For Cu (fcc) I look for the pressure that brings the Drude plasma energy to 9.26 eV, give or take 0.01 eV, using PBEsol in VASP. I can only run the calculations at 0, 3, 6, 9 and 12 GPa.

I start at 0 GPa, which gives 9.12 eV. Result of the first run too low, and that run used the extreme setting at its end of the range. So I can only move one way. 6 GPa gives 9.26 eV. That is within the tolerance, so I stop here after two runs.